The question is which of 14 crystals that contain arsenic reaches a band gap of 0.85 eV, with a tolerance of 0.05 eV. Candidates are calculated individually with r2SCAN+D3(BJ) in VASP. All structures had previously been relaxed with PBEsol. For each candidate, the mean atomic mass is available in advance:

```
candidate     structure  mean atomic mass (u)
Li2PbAsP           P4mm                  65.4
Ga2BiAs             R3m                 105.8
GaTlAsP             R3m                  95.0
Al2In4As3P3        Pmm2                  69.2
AlInSbAs           Pmm2                  84.6
Al3SbAsP           P3m1                  51.4
CsCd4As3           R-3m                 100.9
Al2GaSb2As         Imm2                  73.7
AlGaInAs3          Imm2                  72.7
InAs           wurtzite                  94.9
AlInAsP            P3m1                  61.9
Ga4InAs5          I-4m2                  76.8
Ga2In4Sb3As3         Cm                  99.1
Ga2Sb2As3P           Cm                  79.8
```

The candidates are crystals that contain arsenic. For such crystals that contain arsenic, earlier results link a higher mean atomic mass with a smaller band gap in most cases. The choice relies on this link.

The search starts with GaTlAsP, which gives 0.00 eV.

The result is too low, so the next candidate has a lower mean atomic mass: Al2In4As3P3, at 69.2 u. It gives 1.19 eV.

Joining the two most recent results by a straight line indicates a mean atomic mass of about 76.6 u. Among those left, Ga4InAs5 (76.8 u) lies nearest and gives 0.66 eV.

On a linear estimate, the target corresponds to a mean atomic mass of about 74.1 u. Among the candidates not yet tried, Al2GaSb2As is closest with 73.7 u. Its result is 0.85 eV.

With this result the target of 0.85 eV is met, and the search stops after four runs.